**Tuning the density of FeNi3B2 (Fmm2) by strain along [010] under uniaxial stress**

For FeNi3B2 (Fmm2), the density should reach 8.11 g/cm³, give or take 0.01 g/cm³. The setting varied is the strain along [010] under uniaxial stress, and each run uses PBEsol in VASP. Runs are available only at the following settings: 0, +1, +2 and +3 %.

The search starts at 0 %, which gives 8.22 g/cm³. The value so far is too high. Since stretching a crystal usually lowers its density, the next setting to try is +1 %, and it gives 8.18 g/cm³. A linear estimate from the last two runs points to about +2.7 %. The run is made at +3 %, the nearest available setting, and yields 8.11 g/cm³. The run at +3 %, with 8.11 g/cm³, meets the target. The search needed three runs.